### Adjusting thickness of a hydrogen-capped film with (11-20) faces to reach a chosen minimum direct gap in Ge (P6_3/mmc)

Goal: a minimum direct gap of 1.25 eV (tolerance 0.09 eV) for Ge (P6_3/mmc), by adjusting the thickness of a hydrogen-capped film with (11-20) faces. Method: PBEsol in VASP 6.6.1. In this setup, runs are possible only at 4, 6, 8 and 10 Å.

I began with a run at 8 Å, which gave 1.61 eV.
With the value too high and only one run done, I chose 4 Å as a probe. It gave 2.97 eV.
I reversed the direction after that step and ran 10 Å. The result was 1.20 eV.
The result lies within the tolerance of the target, so no further runs are needed.